Tuning the density of MgNi3O4 (Pm-3m) through the pressure

To find the pressure at which MgNi3O4 (Pm-3m) attains a density of 6.015 g/cm³, within 0.009 g/cm³, we performed a series of rigid-ion Morse calculations with LAMMPS 22 Jul 2025. Since runs are possible only at 0, 1.5, 3 and 6 GPa, the answer is restricted to these values.

The search started from 0 GPa, which gives a value of 5.918 g/cm³. It is known that pressure raises the density. As the current result was too low, this pointed to 1.5 GPa as the next setting, and the run there gave 5.965 g/cm³. A straight line through the last two results reaches the target at about 3.1 GPa. The nearest available setting is 3 GPa, which gives 6.010 g/cm³. This is close enough to the target of 6.015 g/cm³ to fall within the tolerance, which ended the search.